The aim is to identify which of 12 crystals of space group Pmc2_1 has a mean nearest-neighbour distance of 1.66 Å, within 0.03 Å. The mean nearest-neighbour distance is calculated for one candidate at a time, using PET-OMAD-S in UPET 0.3.1. Each candidate is listed below together with its mean atomic mass, which is already known.

```
candidate  mean atomic mass (u)
GaAlP2                     39.7
MoSnO5                     42.1
ScNbSi2                    48.5
TaSiGe                     93.9
FeNiB2                     34.0
PdIrGe2                   111.0
AlBN2                      16.5
WSiGe                      94.9
ZrWSi2                     82.8
ScInN2                     46.9
PdPtGe2                   111.7
PtIrSiGe                  122.0
```

Among crystals of space group Pmc2_1, a higher mean atomic mass has mostly been found together with a larger mean nearest-neighbour distance in earlier results, and the search is directed accordingly.

The first candidate is FeNiB2, whose mean nearest-neighbour distance comes out as 1.95 Å.

Since the result exceeds the target, the next candidate should have a lower mean atomic mass. AlBN2, at 16.5 u, is selected and yields 1.66 Å.

This is the crystal that was sought, and the search concludes here.